Finding the pressure that gives In (I4/mmm) the wanted electron–phonon coupling constant

The goal is an electron–phonon coupling constant of 0.848 for In (I4/mmm), with a tolerance of 0.007, and the setting we vary is the pressure. Each run is a PBEsol calculation in the unnamed plane-wave code. The set of possible runs is limited to 0, 0.5, 1 and 2 GPa.

So first we try 0 GPa. That gives 0.926. So the opening run was at the edge of the range, and it gave too high a value. There is no room to go further out, which means every remaining candidate is on one side. We take 1 GPa next and get 0.847. So the result falls within the tolerance, and the search is finished after two runs.